Question: for which pressure is the lattice parameter a of BaSrTi2O6 (P4/mmm) equal to 3.9265 Å, within 0.0040 Å? I settle it with calculations at the PET-MAD-S 1.6 level in UPET. Only the following settings can be computed: 0, 3, 6 and 12 GPa.

At 0 GPa I obtain 3.9504 Å.

With the value too high, I use the fact that pressure usually shortens the lattice parameters and pick 6 GPa next. This gives 3.9075 Å.

A straight line through the last two runs reaches the target at about 3.3 GPa. The nearest available setting is 3 GPa, which gives 3.9282 Å.

This satisfies the tolerance, so no further run is needed.